Search over biaxial strain in the (001) plane for a target strain normal to the plane in Al2GaInSb2As2 (Pm)

The question addressed here is what biaxial strain in the (001) plane gives Al2GaInSb2As2 (Pm) a strain normal to the plane of 1.9 %, within 0.2 %. It is answered by a sequence of SevenNet-l3i5 calculations in SevenNet 0.13.0. Calculations are available only at the following settings: -2.4, -1.2, +1.2 and +2.4 %.

Starting at -1.2 %, the value obtained is 0.9 %. So far the result is too low. It is known that a crystal that is stretched in a plane usually gets thinner across it. The search therefore moves to -2.4 %, which yields 1.9 %. This is close enough to the target of 1.9 % to satisfy the tolerance. The search therefore ends, having required two runs.